### Finding the pressure at which RbLiTa2O6 (R32) reaches the wanted effective hole mass

Using PBEsol in SIESTA, we search for the pressure at which the effective hole mass of RbLiTa2O6 (R32) equals 1.4 mₑ within 0.1 mₑ. The available settings are limited to 0, 5, 10 and 20 GPa.

Run 1 at 5 GPa gives 1.8 mₑ.

The value is too high, but a single run cannot tell which way to move. At 20 GPa we get 1.4 mₑ.

That lies within tolerance of the target of 1.4 mₑ. The search ends after two runs.